For BaAlGeH (P3m1), the strain along [0001] under uniaxial stress is changed until the phonon-limited electron mobility at 300 K along the stress comes to 44.0 cm²/(V s), within 0.4 cm²/(V s). Method: PBEsol. Program: Quantum ESPRESSO 7.5. The mobility also draws on other calculations: HSE06 bands from VASP, and GGA electron–phonon couplings from Quantum ESPRESSO. Runs are available only at -1.6, -0.8, 0, +0.8 and +1.6 %.

The first run is at 0 %. It gives 45.8 cm²/(V s). The result is too high. One point does not give a direction. So the next run is at -0.8 %, giving 48.9 cm²/(V s).

The last two runs, joined by a straight line, point to about +0.46 %. The closest available setting is +0.8 %, which gives 44.2 cm²/(V s). This meets the target of 44.0 cm²/(V s). No further runs.